## Tuning the mean nearest-neighbour distance of Ta2WMo2 (I4mm) by biaxial strain in the (001) plane

This search determines the biaxial strain in the (001) plane that gives Ta2WMo2 (I4mm) a mean nearest-neighbour distance of 2.7460 Å within 0.0020 Å. Each run is a PBE calculation in CP2K. The available settings are limited to -1.5, -0.75, 0, +0.75 and +1.5 %.

At +0.75 %, the first calculation gives 2.7653 Å. So far the result is too high. It is known that stretching a crystal usually moves its atoms apart. This points to 0 % as the next setting, and it gives 2.7560 Å. A straight line through the last two runs reaches the target at about −0.81 %. The nearest available setting is −0.75 %, which gives 2.7472 Å. This is within the tolerance, and the search ends here.